**Minimum direct gap across crystals of space group P-43m: locating a wanted value**

Our target is a minimum direct gap of 2.08 eV, with a tolerance of 0.10 eV, somewhere among 12 crystals of space group P-43m. We calculate the candidates one by one with HSE06@PBE in GPAW. The relaxation of the structures was carried out with PBEsol, before the calculations reported here. To guide the choice, here is the mean atomic mass of every candidate, known before the search.

| candidate | mean atomic mass (u) |
|---|---|
| Na3AsS4 | 34 |
| Na2Cd3Se4 | 78 |
| Na2Cd3Te4 | 99 |
| Na2Cd3S4 | 57 |
| Mg3Ag2Se4 | 67 |
| Be3CdTe4 | 81 |
| Zn3CdS4 | 55 |
| ZrSn3C4 | 62 |
| Cs4SeS4 | 82 |
| LiAlF4 | 18 |
| Na3LiI4 | 73 |
| Zn4TeSe3 | 78 |

Among crystals of space group P-43m, a higher mean atomic mass has mostly gone with a smaller minimum direct gap in earlier results, and the search uses this to choose the next candidate.

First up is Na3LiI4, with a result of 4.80 eV.

That is too high, so the next candidate has a higher mean atomic mass: Na2Cd3Te4, with 99 u. It gives 1.66 eV.

The target lies above this result, so the search continues with Cs4SeS4, which has a lower mean atomic mass of 82 u. It yields 2.06 eV.

Since this matches 2.08 eV within the tolerance, the search ends with this crystal.